Among 11 crystals that contain tellurium, we look for one with a density of 6.04 g/cm³, within 0.10 g/cm³. Each candidate is calculated in turn with PBE+rVV10L in VASP.

The mean atomic mass of each candidate is already known and listed below.

```
candidate               mean atomic mass (u)
GeBi2Te2Se2 (R3m)                        129
GeSb2Te2Se2 (R3m)                        104
Sn2TeSe (Amm2)                           111
NaSc2AgTe2Se2 (P4/mmm)                    79
Zn2TeSe (P3m1)                            84
Cd2TeSe (P4mm)                           108
GaGe2SbTe5 (P3m1)                        108
PbAs2Te2Se2 (R-3m)                       110
RhTe2 (CdI2 type)                        119
RuTe2 (Pnnm)                             119
TiSn2Te6 (P-3m1)                         117
```

For crystals that contain tellurium, previous calculations show a trend: the mean atomic mass and the density mostly rise together. A higher mean atomic mass therefore suggests a higher density.

For GaGe2SbTe5, calculated first, the result is 6.34 g/cm³.

The result is above the target. We turn to Zn2TeSe, whose mean atomic mass is lower at 84 u, and obtain 5.37 g/cm³.

A straight line through the last two results puts the target at a mean atomic mass of about 101 u. Of the remaining candidates, GeSb2Te2Se2 comes nearest, with 104 u, and it gives 6.07 g/cm³.

This crystal is therefore the one sought, and the search ends after three runs.